We seek, among 13 crystals with the zinc-blende structure, a crystal whose band gap is 1.461 eV, to within 0.100 eV. Candidates are calculated one after another with PBE in FLEUR MaX-R8.1. The crystal structures had been relaxed beforehand with a different method, r2SCAN.

The mean atomic mass of every candidate is already known. The table lists it.

| candidate | mean atomic mass (u) |
|---|---|
| CdTe | 120.00 |
| MgS | 28.18 |
| GaP | 50.35 |
| AlAs | 50.95 |
| AlN | 20.49 |
| SiC | 20.05 |
| InP | 72.90 |
| CuI | 95.22 |
| AuI | 161.94 |
| SiGe | 50.36 |
| BP | 20.89 |
| AgI | 117.39 |
| HgS | 116.33 |

Among crystals with the zinc-blende structure, a higher mean atomic mass has in earlier results mostly gone together with a smaller band gap. The search draws on this tendency.

We begin with MgS, which gives 3.457 eV. Since the value is too high, the next candidate should have a higher mean atomic mass. For HgS (116.33 u), the result is 0.000 eV. A straight line through the last two results puts the target at a mean atomic mass of about 79.08 u. Among the remaining candidates, InP comes nearest with 72.90 u, and it gives 0.600 eV. The next candidate, GaP, has a lower mean atomic mass of 50.35 u, since the last result was too low. It gives 1.605 eV. A linear estimate gives a mean atomic mass of about 53.58 u for the target. Of the candidates left, AlAs lies closest, at 50.95 u. It gives 1.457 eV. With this result the target is met within the tolerance. This crystal is the answer, and the search took five runs.